**Searching among crystals that contain zirconium for a chosen Fermi velocity**

Which of 11 crystals that contain zirconium has a Fermi velocity of 4.097 ×10⁵ m/s, within 0.100 ×10⁵ m/s? The Fermi velocity is calculated with WC in Elk, one candidate at a time. Relaxation of the crystal structures preceded these calculations and was carried out with PBEsol.

The mean atomic mass is already known for each candidate and is listed in the following table.

```
candidate	structure	mean atomic mass (u)
ZrPt3	Cu3Au type	169
Zr2Ag	I4/mmm	97
ZrC	rock salt	52
ZrTiN2	R-3m	42
ZrAl3	Cu3Au type	43
ZrTiC2	P4/mmm	41
ZrZn3	Cu3Au type	72
ZrTiN2	P4/mmm	42
ZrRh3	Cu3Au type	100
ZrH2	I4/mmm	31
ZrIr3	Cu3Au type	167
```

Earlier results for crystals that contain zirconium show that those with a higher mean atomic mass mostly have a lower Fermi velocity, and this guides the choice among the candidates. Beginning with ZrZn3, the Fermi velocity is found to be 4.326 ×10⁵ m/s. The last result lies above the target, which points to a crystal with a higher mean atomic mass. Zr2Ag, at 97 u, produces 4.102 ×10⁵ m/s. That matches the target of 4.097 ×10⁵ m/s, so this crystal is the one being looked for.